The search covers 9 crystals of space group P-3m1, and ends when a candidate with a density of 6.8 g/cm³, within 0.2 g/cm³, is found. Each PBE calculation is done in the unnamed code.

The table below gives the known mean atomic mass of every candidate.

| candidate | mean atomic mass (u) |
|---|---|
| LaGa2BiO6 | 58 |
| TiTaAlC | 67 |
| Ba3Nb2MnO9 | 53 |
| MnPtTe2 | 126 |
| Mg3ZrSn2O9 | 36 |
| Ba3ZrRu2O9 | 57 |
| V2Ag4O7 | 50 |
| Fe2Ni9Pt | 70 |
| Fe2Pd | 73 |

Earlier results for crystals of space group P-3m1 show that those with a higher mean atomic mass mostly have a higher density, which guides the choice of candidate. The first calculation, for Fe2Pd, gives a density of 9.0 g/cm³. Since this lies above the target, the next candidate is Ba3Nb2MnO9, with a lower mean atomic mass of 53 u. It gives 6.2 g/cm³. Drawing a straight line through the two latest results gives a mean atomic mass of about 57 u. Ba3ZrRu2O9, with 57 u, is the nearest of those remaining and gives 6.9 g/cm³. With this result the crystal sought has been found, and the search ends.